**A target maximum zone-centre phonon frequency without LO shift among crystals that contain germanium**

A maximum zone-centre phonon frequency without LO shift of 236 cm⁻¹, within 8 cm⁻¹, is the target for a search among 12 crystals that contain germanium. Each candidate is calculated in turn with PBEsol in the unnamed code.

Listed below is the mean nearest-neighbour distance of every candidate, as known from earlier calculations.

| candidate | structure | mean nearest-neighbour distance (Å) |
|---|---|---|
| ZrWGe2 | P-6m2 | 2.563 |
| Ge3SnO8 | Immm | 1.905 |
| W3Si4Ge2 | C2/m | 2.599 |
| MnInGe | P4/nmm | 2.581 |
| HfTaGe | I4/mmm | 2.733 |
| Si3Ge4Pb | R3m | 2.433 |
| ZnNi2Ge | Heusler | 2.478 |
| GaRh3Ge2 | P6/mmm | 2.523 |
| Au2GeSe3 | Cm | 2.473 |
| NiPdSiGe | Pm | 2.355 |
| Pt5Si3Ge2 | C2/m | 2.435 |
| GeSnSe2 | R-3m | 2.844 |

A trend is known from earlier results for crystals that contain germanium: a larger mean nearest-neighbour distance mostly goes with a lower maximum zone-centre phonon frequency without LO shift. It is applied here to guide the choice. A value of 378 cm⁻¹ is calculated for the first candidate, NiPdSiGe. With the result too high, GaRh3Ge2 is calculated next, as its mean nearest-neighbour distance of 2.523 Å is larger. The value obtained is 304 cm⁻¹. By linear estimate, the target corresponds to a mean nearest-neighbour distance of about 2.677 Å. The next candidate is therefore HfTaGe, whose mean nearest-neighbour distance is 2.733 Å. It gives 239 cm⁻¹. The crystal sought is thereby found, and no further candidates are examined.